**Biaxial strain in the (0001) plane needed for a chosen band gap in GaPO4 (P3_121)**

We looked for the biaxial strain in the (0001) plane at which the band gap of GaPO4 (P3_121) comes to 6.20 eV, allowing a tolerance of 0.01 eV. Each run used HSE06@PBE in GPAW 26.7.0. Structures were relaxed with PBE first, and the properties were then calculated on those fixed structures with a different method. Bear in mind that we can only look at -2.4, -1.2, 0, +1.2 and +2.4 %, since those are the settings for which runs can be done here.

A first calculation at 0 % yields 6.31 eV. The result lies above the target. To learn which way to move, a second run was made at +2.4 %, and it gives 6.19 eV. That meets the target within the tolerance, which ends the search after two runs.